We want the density of Ni4W (I4/m) at 19.469 g/cm³, within 0.500 g/cm³. Calculations with PBEsol in the unnamed code tell us which share of Ni replaced by Pt achieves this. The answer has to come from a fixed set of settings, because runs are possible only at 0, 25, 50, 75 and 100 %.

We begin at 100 %, which gives 21.346 g/cm³.

Our first choice is the setting at one end of the range, and the result is too high. Only one side is left to search. We continue with 50 %, which gives 17.343 g/cm³.

If we draw a straight line through the last two results, it hits the target near 77 %. At 75 %, the nearest setting, we obtain 19.405 g/cm³.

That value lies close enough to the target, 19.469 g/cm³, and we stop after three runs.